The question is which of 12 crystals that contain molybdenum has a maximum zone-centre phonon frequency without LO shift within 30.0 cm⁻¹ of 326.9 cm⁻¹. PBEsol calculations in Quantum ESPRESSO are done for one candidate at a time. Values of the mean nearest-neighbour distance from earlier calculations are available for the candidates and are summarised below.

| candidate | structure | mean nearest-neighbour distance (Å) |
|---|---|---|
| Li2MoO4 | spinel | 1.87 |
| IrMo | Pmma | 2.70 |
| Sc3MoN | Pm-3m | 2.35 |
| MoN2 | P6_3/mmc | 1.61 |
| NbMoN2 | P4/mmm | 2.17 |
| PtRhMo6 | Pm-3 | 2.53 |
| GaMo3 | Pm-3n | 2.53 |
| Al2Mo | I4/mmm | 2.67 |
| AgPtMo6 | Pm-3 | 2.55 |
| NbMo3 | Cmmm | 2.70 |
| IrMoSi | half-Heusler | 2.51 |
| NaLaMoO5 | P4/nmm | 2.04 |

For crystals that contain molybdenum, earlier results indicate that the maximum zone-centre phonon frequency without LO shift is mostly lower when the mean nearest-neighbour distance is larger. This rule guided the next choice.

1. The first candidate is NaLaMoO5, with a maximum zone-centre phonon frequency without LO shift of 882.7 cm⁻¹.
2. The value exceeds the target. Next is Al2Mo, whose mean nearest-neighbour distance is larger, at 2.67 Å. The result is 316.9 cm⁻¹.

This is the crystal being searched for, and the search ends after two runs.